The search covers 9 crystals that contain tellurium, with a minimum direct gap of 3.88 eV, within 0.08 eV, as the aim. One candidate at a time is calculated with r2SCAN in GPAW 26.7.0.

The formation energy of each candidate, known from earlier calculations, is listed below.

```json
[
  {"candidate": "LiAgTe (half-Heusler)", "formation energy (eV/atom)": -0.6063},
  {"candidate": "Mg3Zn2CdTe6 (P31m)", "formation energy (eV/atom)": -0.7998},
  {"candidate": "CsAu3Te2 (P-3m1)", "formation energy (eV/atom)": -0.4642},
  {"candidate": "Sc2Ge2Te4S (Cm)", "formation energy (eV/atom)": -0.8469},
  {"candidate": "Mg6WTeO12 (R-3)", "formation energy (eV/atom)": -2.5640},
  {"candidate": "ReTeS (F-43m)", "formation energy (eV/atom)": -0.4755},
  {"candidate": "AlCuTe2 (Pmn2_1)", "formation energy (eV/atom)": -0.3705},
  {"candidate": "GaIn3Te2Se2 (F222)", "formation energy (eV/atom)": -0.3954},
  {"candidate": "Cd3Te2Se (P3m1)", "formation energy (eV/atom)": -0.6097}
]
```

The choice is guided by earlier results for crystals that contain tellurium, in which the minimum direct gap is mostly smaller where the formation energy is higher. Starting with Mg3Zn2CdTe6, the result is 1.85 eV. The result is too low, which points to a lower formation energy. The next candidate is therefore Mg6WTeO12, with a formation energy of −2.5640 eV/atom, and it gives 3.94 eV. With this value inside the tolerance, the search is complete after two runs.